Using PET-OMat-S in UPET, we calculate the longitudinal speed of sound of 16 crystals of space group I-4m2 one by one until a value of 8.997 km/s, within 0.100 km/s, is found.

The mean atomic mass of each candidate is already known and is listed below.

```json
[
  {"candidate": "AlGa2In2P5", "mean atomic mass (u)": 55.1},
  {"candidate": "TiSi2C3", "mean atomic mass (u)": 23.3},
  {"candidate": "CoNiCuMo", "mean atomic mass (u)": 69.3},
  {"candidate": "Li2NiCuO4", "mean atomic mass (u)": 25.0},
  {"candidate": "AlGa2In2N5", "mean atomic mass (u)": 46.6},
  {"candidate": "CoNiPt2", "mean atomic mass (u)": 126.9},
  {"candidate": "Ga2InSbAs2", "mean atomic mass (u)": 87.6},
  {"candidate": "Al3GaIn4As8", "mean atomic mass (u)": 75.6},
  {"candidate": "LaMnRuSi2", "mean atomic mass (u)": 70.2},
  {"candidate": "Mn3SeS2", "mean atomic mass (u)": 51.3},
  {"candidate": "AlGa2In2As5", "mean atomic mass (u)": 77.1},
  {"candidate": "Hg3SeS2", "mean atomic mass (u)": 124.1},
  {"candidate": "SrAlGa3", "mean atomic mass (u)": 64.8},
  {"candidate": "MgZn2Hg2Te5", "mean atomic mass (u)": 119.4},
  {"candidate": "AlGa2AsP2", "mean atomic mass (u)": 50.5},
  {"candidate": "Zn4CdO5", "mean atomic mass (u)": 45.4}
]
```

Earlier results for crystals of space group I-4m2 show that those with a higher mean atomic mass mostly have a lower longitudinal speed of sound. This guides the choice of candidates. The first candidate is Mn3SeS2, with a calculated longitudinal speed of sound of 4.599 km/s. To raise the result, we select TiSi2C3, with a lower mean atomic mass of 23.3 u. Its value is 9.054 km/s. This matches the target of 8.997 km/s, so the search ends with this crystal.